This entry finds the pressure at which the volume per atom of Be (hcp) reaches 7.3 Å³, within 0.1 Å³. Calculations with PBEsol in the unnamed code supply each value. Only the settings 0, 2.5, 5 and 10 GPa are available for this search.

The initial setting is 0 GPa, and the result is 7.8 Å³. The value so far is too high. Since pressure lowers the volume per atom, the search moves to 2.5 GPa, which gives 7.7 Å³. The last two runs, joined by a straight line, point to about 12.5 GPa. The search takes 10 GPa, the nearest available, and obtains 7.3 Å³. This result is close enough to 7.3 Å³, and the search ends after three runs.